# Screening of crystals of space group I4/mmm for a target transverse speed of sound

Among 12 crystals of space group I4/mmm, the one with a transverse speed of sound of 1.089 km/s, within 0.100 km/s, is sought. The transverse speed of sound is calculated for one candidate at a time with SevenNet-l3i5 in SevenNet. The mean atomic mass of each candidate is already known and is listed in the following table.

```
candidate	mean atomic mass (u)
Eu3In2O5F2	67.0
YSc2InN4	43.7
Cd4CF4	59.7
YSc2GaN4	38.1
HfCr2CN2	53.8
Cs2CdCl4	74.3
Ni2RuSi6	43.0
YSc2N3	36.8
TiTa2V2C5	57.2
YSc2AlN4	32.7
Mg4CdO5	29.0
Sr2Ti2P2OF2	43.0
```

In earlier results for crystals of space group I4/mmm, the mean atomic mass and the transverse speed of sound mostly change in opposite directions. This relation, limited to crystals of space group I4/mmm, served as a guide in the search.

A first calculation is performed for Mg4CdO5 and yields a transverse speed of sound of 4.190 km/s.

With the result above the target, Cd4CF4 is selected next for its higher mean atomic mass of 59.7 u. This yields 1.726 km/s.

The straight line through the latest two results reaches the target near a mean atomic mass of 67.6 u. Eu3In2O5F2, whose mean atomic mass of 67.0 u is the closest of the remaining candidates, is calculated next and gives 2.197 km/s.

The result for Eu3In2O5F2 moved away from the target, contrary to the rule of thumb, so the mean atomic mass alone does not determine the outcome. The search is continued. Since the value is too high, the search moves to a higher mean atomic mass. For Cs2CdCl4, with 74.3 u, 1.113 km/s is obtained.

As this value lies within the tolerance of the target, the search among the crystals was concluded with this candidate.